Finding the share of In replaced by Sc that gives InN (zinc blende) a chosen density

At what share of In replaced by Sc does the density of InN (zinc blende) reach 6.172 g/cm³, within 0.200 g/cm³? Calculations with PBEsol in VASP 6.6.1 answer this. Runs are possible only at 0, 25, 50, 75 and 100 %.

We start at 50 % and get 5.253 g/cm³. The value is too low. One run cannot tell the direction. We try 100 % next and get 3.437 g/cm³. A straight line through the last two runs reaches the target near 25 %. The nearest available setting is 25 %, which gives 6.093 g/cm³. That is within the tolerance, so no further run is needed. Total: three runs.

The following table gathers the runs above in the order made.

```
share replaced (%)	density (g/cm³)
50	5.253
100	3.437
25	6.093
```